### Biaxial strain in the (001) plane as a control on the mean nearest-neighbour distance of Zr4GeSb7 (Pm)

This search looks for the biaxial strain in the (001) plane that brings the mean nearest-neighbour distance of Zr4GeSb7 (Pm) to 2.9045 Å within 0.0020 Å. All runs use PBEsol in VASP. The available settings were limited to -1.6, -0.8, 0, +0.8 and +1.6 %.

The first run, at 0 %, gives 2.9161 Å. It is known that stretching a crystal usually moves its atoms apart. With the current value too high, this points to −0.8 %, and the result there is 2.9058 Å. With this value inside the tolerance, the search stops after two runs.